# Finding the pressure at which BaSi (Cmcm) reaches a target maximum zone-centre phonon frequency without LO shift

Target: a maximum zone-centre phonon frequency without LO shift of 333 cm⁻¹ ± 1 cm⁻¹ for BaSi (Cmcm). Runs with PBE in GPAW 26.7.0 vary the pressure until the target is met. Runs are possible only at 0, 0.5, 1 and 1.5 GPa.

Starting at 0.5 GPa, the calculation returns 326 cm⁻¹. The value is too low. To learn which way it moves, we run at 0 GPa as well and obtain 319 cm⁻¹.

The linear estimate from the last two runs is about 1.00 GPa. We run at 1 GPa, the closest available setting, and get 333 cm⁻¹. The value falls within the tolerance. No further run is needed.